# Selection of crystals that contain aluminium by minimum direct gap

To find which of 12 crystals that contain aluminium came to a minimum direct gap of 0.4 eV, within 0.1 eV, candidates were calculated singly in the unnamed code with r2SCAN+D4.

Below, the already known mean atomic mass is listed for every candidate.

| candidate | structure | mean atomic mass (u) |
|---|---|---|
| Al3BN4 | P-43m | 18.47 |
| InAlN2 | R-3m | 42.45 |
| AlGa3As2P2 | R3m | 55.99 |
| Al2BN3 | Cmc2_1 | 17.80 |
| LaAlO3 | R-3c | 42.78 |
| AlGaCu2S4 | I-4 | 44.00 |
| Ga3AlN4 | C2/m | 36.52 |
| AlGa4InP6 | R3 | 50.54 |
| AlIn3Se4 | P1 | 85.92 |
| Al2Ga3SbAs4 | R3m | 68.46 |
| AlGa3O6 | R3 | 33.21 |
| AlGaAsP | Cm | 50.65 |

Earlier results for crystals that contain aluminium showed that those with a higher mean atomic mass mostly had a smaller minimum direct gap, and this guided the choice of candidates.

The calculation for AlGa4InP6, the starting candidate, gave 1.7 eV. The value lay above the target, so AlGa3As2P2, with a higher mean atomic mass (55.99 u), followed. It gave 1.6 eV. The result was too high, so a crystal with a higher mean atomic mass was taken next: Al2Ga3SbAs4, whose mean atomic mass is 68.46 u. It gave 0.5 eV. After three runs, Al2Ga3SbAs4 gave 0.5 eV, which met the target.